At which biaxial strain in the (001) plane does the strain normal to the plane of Nb5Ge3 (I4/mcm) come to -1.14 %, within 0.20 %? Calculations with PBE, carried out in Quantum ESPRESSO, are used to answer this. Only the settings -2, -1, +1 and +2 % are available for the runs.

The search begins at -2 %, where the result is 1.73 %.

It is known that a crystal that is stretched in a plane usually gets thinner across it. As the value so far is too high, the next setting lies on the side this indicates, and the run at -1 % gives 0.84 %.

The straight line through the two most recent results meets the target at roughly +1.2 %. At +1 %, the nearest setting available, the result is -0.78 %.

The last step was in the right direction but not large enough, and the next run, at +2 %, gives -1.55 %.

Since +1 % and +2 % are adjacent settings whose results enclose the target of -1.14 %, and neither lies within the tolerance, no suitable setting exists. The best available is +1 %, giving -0.78 %. A linear estimate between the two results puts the target at about +1.5 %.